Finding the biaxial strain in its plane that gives Sn2TeSe (single layer) the right film height

Calculations with PBE in SIESTA 5.4.2 are used to track down the biaxial strain in its plane at which the film height of Sn2TeSe (single layer) comes to 3.250 Å, allowing a margin of 0.004 Å. Because runs can only be performed at 0, +1, +2 and +3 %, the question comes down to choosing among these settings.

At 0 %, the opening run comes out at 3.284 Å.

The search began at the edge of the range, where the result turned out too high. That narrowed the options to settings on one side only, and the following run, with +1 %, gives 3.249 Å.

This result is close enough to the target of 3.250 Å, and the search stops.